Calculations with r2SCAN in VASP are used to answer one question: at which share of La replaced by Y does La3NbO7 (Cmcm) reach a lattice parameter b of 7.29 Å, within 0.01 Å? The available settings are limited to 0, 33.3, 50, 83.3 and 100 %. Other settings cannot be computed.

The search begins at 33.3 %, and this run gives 7.50 Å. The result is too high, but one point alone does not show the direction. A second run at 0 % gives 7.56 Å. The direction was wrong. A run on the opposite side, at 50 %, gives 7.44 Å. We moved in the right direction, but not far enough. So we continue to 83.3 %, which gives 7.37 Å. The direction was right and the step too short. A run further on, at 100 %, gives 7.30 Å. We are now within the tolerance, and the search is complete.